The task is to find the pressure at which the change in volume per atom of SrSnO3 (Imma) reaches -5.6 %, within 0.2 %. We answer this with rigid-ion Morse calculations in LAMMPS 22 Jul 2025. In this workflow the setting can take the values 2.5, 5, 7.5 and 10 GPa and nothing in between.

Our first setting is 2.5 GPa. The result is -1.6 %. The first run used the setting at one end of the available range, and its result was too high. That leaves only the settings on one side, so the workflow moves on to 5 GPa, which gives -3.0 %. Fitting a straight line to the last two runs places the target at about 9.6 GPa. We take 10 GPa, the nearest available setting, which yields -5.6 %. This meets the target within the tolerance, and the search is complete after three runs.